**Choosing the biaxial strain in the (11-20) plane for Ni4Si3Ge (R3) to reach a set volume per atom**

The question here is at which biaxial strain in the (11-20) plane the volume per atom of Ni4Si3Ge (R3) reaches 11.429 Å³, within 0.008 Å³. We answer it with r2SCAN calculations in the unnamed code. Only the settings -1.5, -1, -0.5 and 0 % were available for the runs.

A first calculation at 0 % gives a value of 11.533 Å³. Because stretching a crystal usually gives it more volume, a result that is too high tells us which side of the range to try next. We therefore choose -0.5 % and obtain 11.478 Å³.

Based on a linear estimate through the last two runs, the target should lie at about -0.95 %. At -1 %, the nearest available setting, the result is 11.426 Å³. This lies within the tolerance, which completes the search.